## Pressure needed for a given volume per atom in Ta2O5 (C2/c)

This search varies the pressure for Ta2O5 (C2/c). The target is a volume per atom of 11.44 Å³, give or take 0.03 Å³. The calculations use PBEsol in VASP. We can run at 0, 2, 4 and 6 GPa. No other settings are possible.

At 0 GPa, the first run yields 12.00 Å³. The value so far is too high. We know that pressure lowers the volume per atom. This points to 4 GPa as the next setting. It gives 11.62 Å³. A straight line through the last two runs reaches the target at about 5.9 GPa. The nearest available setting is 6 GPa. It gives 11.45 Å³. The result lies within the tolerance. No further runs are needed.